Let us find the share of O replaced by P at which Li2O (Pnma) reaches a gap between filled and empty levels of 6.8 eV, to within 0.3 eV. We try settings one at a time, calculating each with VASP at the r2SCAN level. Only the settings 0, 6.25, 12.5 and 25 % are open to us, so we work with these.

Our first try is at 25 %, and it comes out at 0.0 eV. We began at one end of the range and got a value below the target. The search can only continue in one direction now. Trying 12.5 % gives 0.1 eV. We moved in the right direction, just not far enough. The next run, at 6.25 %, gives 0.9 eV. Still short of the target after a step in the right direction. We try 0 %, further on, and get 6.8 eV. This meets the target of 6.8 eV within the tolerance, which took four runs in all.

For reference, here are all the runs from this exercise, in the order they were carried out.

```
share replaced (%)  gap between filled and empty levels (eV)
25                                                       0.0
12.5                                                     0.1
6.25                                                     0.9
0                                                        6.8
```